I looked for the biaxial strain in the (110) plane that brings the mean nearest-neighbour distance of KI (rock salt) to 3.4445 Å, within 0.0050 Å, using PBEsol in VASP 6.6.1 and trying one setting after another. Runs are possible only at -2.25, -1.5, -0.75 and 0 %, so that is the set of settings to choose from.

My starting point was 0 %, and the result there was 3.5074 Å. Since the value was too high and stretching a crystal usually moves its atoms apart, the sensible next step was -1.5 %. It gave 3.4548 Å. That step went the right way but not far enough, so I went further on to -2.25 %, which gave 3.4285 Å. The search ended without a match. The target of 3.4445 Å lies between the results for the neighbouring settings -2.25 % and -1.5 %, but neither comes within the tolerance. -1.5 % is the closer one, giving 3.4548 Å. Interpolating linearly between the two, the target would be reached at about -1.79 %.

Below is the full list of those runs, kept in the order in which they were made.

```
strain (%)  mean nearest-neighbour distance (Å)
0                                        3.5074
-1.5                                     3.4548
-2.25                                    3.4285
```